Calculations with G0W0@PBE in VASP, done one candidate at a time, were used to find which of 13 crystals that contain oxygen has a band gap of 3.13 eV, within 0.20 eV. Geometries come from an earlier relaxation with PBE.

Mean atomic mass is available for all candidates beforehand:

```
candidate                  mean atomic mass (u)
Li5TaO5 (C2/m)                            26.88
KNbO3 (Amm2)                              36.00
LiCdPO4 (I-4)                             30.62
BaSrTi2O6 (Fm-3m)                         41.67
TiSi2O6 (C2)                              22.23
TiSiO4 (F-43m)                            23.32
GePb2O6 (C2)                              64.78
SiGeSn2O8 (Pm)                            38.84
PbTiO3 (Amm2)                             60.61
Sr2TaAlO6 (Fm-3m)                         47.92
RbTaO3 (cubic perovskite)                 62.88
Ta2O5 (C2/m)                              63.13
NaNbBi2O6 (P4mm)                          62.98
```

Previous results for crystals that contain oxygen say that a higher mean atomic mass mostly means a smaller band gap, at least within this group. The search relies on that. The first run, for Li5TaO5, gives 5.72 eV. Since the value is too high, a higher mean atomic mass is needed. Sr2TaAlO6, with 47.92 u, gives 5.35 eV. Too high. Moving to a higher mean atomic mass, I ran GePb2O6 (mean atomic mass 64.78 u) and got 0.53 eV. A straight line through the last two results puts the target at a mean atomic mass of about 55.69 u. The closest remaining candidate is PbTiO3 (60.61 u), which gives 3.94 eV. From a straight-line estimate the target should lie at a mean atomic mass of about 61.60 u. Next is RbTaO3 (62.88 u), giving 2.98 eV. That is close enough to 3.13 eV to be within the tolerance, so this crystal is the one sought.